Which biaxial strain in the plane normal to [111] brings the pressure of Pt (fcc) to -2.1 GPa, within 0.7 GPa? Calculations with r2SCAN, done in the unnamed plane-wave code, settle this. Calculations can be done at -2.39, -2.24, +1.15 and +4.86 % and at no other setting.

At -2.24 %, the first run gives 5.7 GPa.

The value is too high. We know that stretching a crystal lowers the pressure in it. So we move to +1.15 %. The result is -2.3 GPa. This lies within the tolerance. The search is complete after two runs.